Using PBEsol in VASP 6.6.1, we look for a crystal with a density of 14.20 g/cm³, within 0.30 g/cm³, among 9 crystals that contain tantalum. The candidates are calculated one by one.

The table below lists the mean atomic mass of each candidate, which is already known.

```
candidate         mean atomic mass (u)
TaP (I4_1md)                    105.96
Ta2Bi (P6_3/mmc)                190.29
Li3TaO4 (I4/mmm)                 33.22
LiTaSe2 (P-3m1)                  86.46
TaRu (P4/mmm)                   141.01
Ta2N (P3m1)                     125.30
Ta2H (C222)                     120.97
TaN (wurtzite)                   97.48
TaCo (CsCl type)                119.94
```

Earlier results for crystals that contain tantalum show that those with a higher mean atomic mass mostly have a higher density. We use this to guide the choice. We start with Li3TaO4. Its density is 6.24 g/cm³. Too low. Next is Ta2N, whose mean atomic mass is higher, at 125.30 u. Its result is 15.77 g/cm³. The last two results, joined by a straight line, point to a mean atomic mass of about 110.13 u. Among those left, TaP is closest at 105.96 u. It gives 11.37 g/cm³. Fitting a straight line through the last two results, the target lies near a mean atomic mass of 118.40 u. So we try TaCo, with a mean atomic mass of 119.94 u, and obtain 14.39 g/cm³. This is within the tolerance, so this crystal is the one we were looking for.